We search 8 crystals of the WC type that contain nitrogen for a density of 7.9 g/cm³, within 0.3 g/cm³, and calculate the density for one candidate at a time with LAK in VASP 6.6.1. The following table gives the mean atomic mass for each candidate, which is known before the search.

| candidate | mean atomic mass (u) |
|---|---|
| MoN | 55.0 |
| TaN | 97.5 |
| WN | 98.9 |
| CrN | 33.0 |
| ScN | 29.5 |
| VN | 32.5 |
| ZrN | 52.6 |
| InN | 64.4 |

Earlier results for crystals of the WC type that contain nitrogen show that those with a higher mean atomic mass mostly have a higher density. I use this to guide the choice. The first candidate is ScN, and its density is 4.1 g/cm³. The value falls short of the target. We therefore try ZrN, which has a higher mean atomic mass of 52.6 u, and obtain 6.9 g/cm³. A straight line through the last two results places the target at a mean atomic mass of about 60.9 u. Of the remaining candidates, InN comes closest (64.4 u), and it gives 7.9 g/cm³. The search stops here, after three runs, because this crystal meets the target closely enough.